Which of 10 crystals that contain hafnium has an effective electron mass of 0.157 mₑ, within 0.030 mₑ? We calculate the effective electron mass candidate by candidate with WC in Quantum ESPRESSO 7.5. We take the crystal structures as relaxed with PBE and do not relax them again. Before the search starts, we list the minimum direct gap of each candidate from earlier calculations.

| candidate | structure | minimum direct gap (eV) |
|---|---|---|
| HfGePb2N4 | Cm | 2.25 |
| HfSi2SnO8 | I-4m2 | 2.51 |
| Ba2HfTiO6 | Amm2 | 3.14 |
| ZrHf3O8 | P-4m2 | 4.35 |
| Hf3TiS8 | P-4m2 | 0.33 |
| HfAl2PbO6 | Imm2 | 3.32 |
| Ba2HfTiO6 | Fm-3m | 2.40 |
| ZrHf3O8 | C222 | 4.27 |
| ZrHfO4 | P-4m2 | 4.29 |
| ZrHfGe2O8 | I-4 | 3.89 |

Among crystals that contain hafnium, a larger minimum direct gap mostly goes with a larger effective electron mass, according to earlier results. We use this to pick the next candidate.

We begin with HfAl2PbO6 and find 1.119 mₑ. This is too high, so we take a crystal with a smaller minimum direct gap next: HfGePb2N4, whose minimum direct gap is 2.25 eV. It gives 0.528 mₑ. Since the result is too high, we go to a smaller minimum direct gap: Hf3TiS8, at 0.33 eV, gives 0.176 mₑ. With its value inside the tolerance around the target of 0.157 mₑ, this crystal completes the search after three runs.